Goal of this search: a lattice parameter a of 11.3339 Å for Cs2InCuI6 (Fm-3m), with a tolerance of 0.0200 Å. The setting varied is pressure. Calculations use MACE-MPA-0+D3(BJ) in MACE. We may pick from 0, 1, 2 and 4 GPa. No other setting can be run.

The search begins at 0 GPa, with a result of 11.6021 Å.

We know that pressure usually shortens the lattice parameters. The current value is too high. This points to 2 GPa as the next setting. The result is 11.3278 Å. This is within the tolerance. The search ends.